## Searching among crystals of space group R-3m for a chosen volume per atom

The task is to find, among 14 crystals of space group R-3m, a crystal with a volume per atom of 31.429 Å³, within 0.700 Å³. We calculate the volume per atom for one candidate after another, with SevenNet-0 in SevenNet 0.13.0.

We already know the mean atomic mass of each crystal, and the table gives these values.

| candidate | mean atomic mass (u) |
|---|---|
| SiGe3 | 61 |
| Mn5Al2 | 47 |
| InHg | 158 |
| Mg6As3P | 40 |
| MnNi | 57 |
| PbBi | 208 |
| TaCo2Ni | 89 |
| HfVO4 | 49 |
| Al2PN | 25 |
| CuSbF4 | 44 |
| BaReF6 | 55 |
| AgHF2 | 37 |
| In2TeS | 97 |
| Zn2Al3InO8 | 32 |

The choice is guided by what earlier results show for crystals of space group R-3m. Within this group, a higher mean atomic mass mostly comes with a larger volume per atom. Our starting candidate is Al2PN. Its volume per atom turns out to be 11.718 Å³. We are below the target, and a crystal with a higher mean atomic mass comes next: InHg, at 158 u. Its result is 27.384 Å³. A linear estimate gives a mean atomic mass of about 192 u. Among the remaining candidates, PbBi comes closest at 208 u. It gives 31.819 Å³. The result lies within the tolerance, which makes this the crystal sought. No further candidates need to be checked.